### A search of crystals of space group R3m for a prescribed shear modulus

The question is which of 14 crystals of space group R3m has a shear modulus of 111 GPa, within 4 GPa. The shear modulus is calculated for one candidate at a time with PET-OMat-S in UPET 0.3.1. From earlier calculations, the mean nearest-neighbour distance of the candidates is as follows.

```json
[
  {"candidate": "NiAgAsCl", "mean nearest-neighbour distance (Å)": 2.449},
  {"candidate": "Mg5TeSeS3", "mean nearest-neighbour distance (Å)": 2.519},
  {"candidate": "LiFe3Co3SiGe3", "mean nearest-neighbour distance (Å)": 2.389},
  {"candidate": "Mg5Hg2TeS6", "mean nearest-neighbour distance (Å)": 2.514},
  {"candidate": "Ti2AlPt2P", "mean nearest-neighbour distance (Å)": 2.547},
  {"candidate": "Al2Ga3SbAs4", "mean nearest-neighbour distance (Å)": 2.503},
  {"candidate": "AgInTe2", "mean nearest-neighbour distance (Å)": 2.805},
  {"candidate": "HfVMoC2", "mean nearest-neighbour distance (Å)": 2.133},
  {"candidate": "NiGeTeS", "mean nearest-neighbour distance (Å)": 2.542},
  {"candidate": "Al5SbAs3P", "mean nearest-neighbour distance (Å)": 2.472},
  {"candidate": "DyLuZn17", "mean nearest-neighbour distance (Å)": 2.624},
  {"candidate": "MgZn2Cd2S5", "mean nearest-neighbour distance (Å)": 2.424},
  {"candidate": "Al3GaSb3As", "mean nearest-neighbour distance (Å)": 2.612},
  {"candidate": "ZrTiVC2", "mean nearest-neighbour distance (Å)": 2.136}
]
```

The selection relies on a trend found earlier for crystals of space group R3m: a larger mean nearest-neighbour distance mostly accompanies a lower shear modulus. The search begins with Ti2AlPt2P. Its shear modulus is 49 GPa. Since the value is too low, the search moves to a smaller mean nearest-neighbour distance and takes ZrTiVC2 (2.136 Å), which yields 67 GPa. This is too low, so a crystal with a smaller mean nearest-neighbour distance is taken next: HfVMoC2, with a mean nearest-neighbour distance of 2.133 Å. It gives 116 GPa. The three runs made did not yield the wanted crystal. Its mean nearest-neighbour distance is expected to lie between 2.133 Å and 2.136 Å, an estimate based on the results so far and on the rule that directed the search. Every untried candidate lies outside this interval. The closest value obtained was 116 GPa, for HfVMoC2.